Using PBEsol in VASP, we search for the strain along [100] under uniaxial stress at which the density of AlGa3In2As6 (Cm) equals 5.23 g/cm³ to within 0.01 g/cm³. The only settings at which we can run the calculation are -2, -1, 0, +1 and +2 %.

Our first run is made at +2 % and returns 5.11 g/cm³. To correct a value that is too low, we use the fact that stretching a crystal usually lowers its density. It points to 0 % as the next setting, for which we find 5.17 g/cm³. Fitting a straight line to the last two points, we expect the target at about -2.0 %, so the next run is at -2 %, the nearest available setting. It yields 5.23 g/cm³. This meets the target of 5.23 g/cm³ within the tolerance, which brings the search to an end.